**Search among crystals of four elements for a target maximum zone-centre phonon frequency without LO shift**

A crystal with a maximum zone-centre phonon frequency without LO shift of 506 cm⁻¹, within 10 cm⁻¹, is sought among 10 crystals of four elements. One candidate at a time is calculated with PBE+D4 in CP2K 2026.2.

Previous calculations give the mean nearest-neighbour distance of all candidates. They are shown in the following table.

```
candidate   structure  mean nearest-neighbour distance (Å)
AlGa2SbAs2      I-4m2                                 2.51
InBSbAs          Pmm2                                 2.29
AlIn2Sb2N        P3m1                                 2.39
AlGa2As2N        Imm2                                 2.22
Li2CdSiSe4        I-4                                 2.40
AlBAsN          P-6m2                                 1.88
BaBiIO2          Cmcm                                 2.61
ZnCdSeS          P3m1                                 2.42
Rb3K3Ag2O2       P4mm                                 2.94
AlBBiAs          P3m1                                 2.26
```

We rely on a trend found in earlier results for crystals of four elements. A larger mean nearest-neighbour distance there mostly comes with a lower maximum zone-centre phonon frequency without LO shift. This trend informs which candidate to try.

1. Starting with Rb3K3Ag2O2, the result is 278 cm⁻¹.
2. Since the value is too low, BaBiIO2 is taken next for its smaller mean nearest-neighbour distance of 2.61 Å. The result is 505 cm⁻¹.

The result agrees with the target of 506 cm⁻¹ within the tolerance. This crystal is the one looked for.